# A wanted transverse speed of sound among crystals that contain oxygen

Which of 11 crystals that contain oxygen has a transverse speed of sound of 2.41 km/s, within 0.08 km/s? This is found by calculations with PBEsol in VASP, one candidate at a time.

The table below gives the known mean atomic mass of every candidate.

\begin{tabular}{lrr}
\hline
candidate & structure & mean atomic mass (u) \\
\hline
SrRuO3 & cubic perovskite & 47.34 \\
SrMoO4 & I4\_1/a & 41.26 \\
TiO2 & P2\_1/c & 26.62 \\
MgTiZnSnO6 & R3 & 35.23 \\
YIn2Cu3O6 & C2/m & 50.43 \\
La2MgSiO6 & R-3 & 42.62 \\
LuScGa2O6 & P-3m1 & 45.54 \\
TlNO3 & R3m & 53.28 \\
YCuTeO & Pmm2 & 74.01 \\
ScAlGa2O6 & R3 & 30.74 \\
MgZn3O4 & Cm & 35.56 \\
\hline
\end{tabular}

It has been found for crystals that contain oxygen that, where the mean atomic mass is higher, the transverse speed of sound is mostly lower. This guides the search.

A first calculation is made for YCuTeO. It gives 2.25 km/s. The value is too low. The next candidate, TlNO3, has a lower mean atomic mass (53.28 u). For it, 0.98 km/s is obtained. The result for TlNO3 moved away from the target. This goes against the rule of thumb. So the mean atomic mass is not all that counts. The search is continued. Since the value lies below the target, we choose MgTiZnSnO6 for its lower mean atomic mass, 35.23 u. Its result is 3.38 km/s. A linear estimate points to a mean atomic mass of about 42.53 u. Among the remaining crystals, La2MgSiO6 is closest (42.62 u). For it, 3.02 km/s is found. By a linear estimate, a mean atomic mass of about 55.14 u is needed. The closest remaining candidate is YIn2Cu3O6 (50.43 u). The result is 2.37 km/s. This crystal is accordingly the one looked for, and no further crystals are examined.